Finding the biaxial strain in the (0001) plane that gives NbN (NiAs type) a chosen strain normal to the plane

The aim is to find the biaxial strain in the (0001) plane at which the strain normal to the plane of NbN (NiAs type) reaches 1.05 %, within 0.09 %. Calculations with r2SCAN in the unnamed plane-wave code answer this. Each calculation must use one of the settings -2, -1, +1 and +2 %. Settings outside this list are not available.

The first run, at +2 %, gives -0.90 %.

The value obtained so far was too low. It is known that a crystal that is stretched in a plane usually gets thinner across it. The next run therefore used +1 %, on the side this points to. It gave -0.46 %.

Following a straight line through the two latest results, the target should lie near -2.4 %. The run is made at -2 % and yields 0.99 %.

With this result, the target of 1.05 % is met within the tolerance. The search is complete.